## Minimum direct gap of HfS2 (CdI2 type) as a function of strain along [1-100] under uniaxial stress

HfS2 (CdI2 type): the strain along [1-100] under uniaxial stress that gives a minimum direct gap of 1.962 eV within 0.010 eV is sought. Each run uses M11-L in VASP 6.6.1. These calculations start from structures relaxed with r2SCAN+D3(BJ). Runs are possible only at 0, +1, +2 and +3 %.

Starting at 0 %: 2.104 eV.

Too high on the first run, which already used an extreme setting. The search can only continue on the opposite side. +2 % gives 1.960 eV. This is within tolerance of the target, so the search ends.